**Finding the biaxial strain in the (001) plane that gives K2TaNbO6 (Pm) the wanted volume per atom**

The task here is to find the biaxial strain in the (001) plane at which K2TaNbO6 (Pm) has a volume per atom of 12.746 Å³, allowing 0.010 Å³ either way. The calculations use PBEsol in VASP 6.6.1. I can only run the calculation at the following settings: -2.25, -1.5, -0.75 and 0 %.

I begin at -1.5 %, which gives 12.570 Å³. My result is too low at this point. Since stretching a crystal usually gives it more volume, the next setting should be 0 %. It gives 12.746 Å³. The result is close enough to the target, so I end the search after two runs.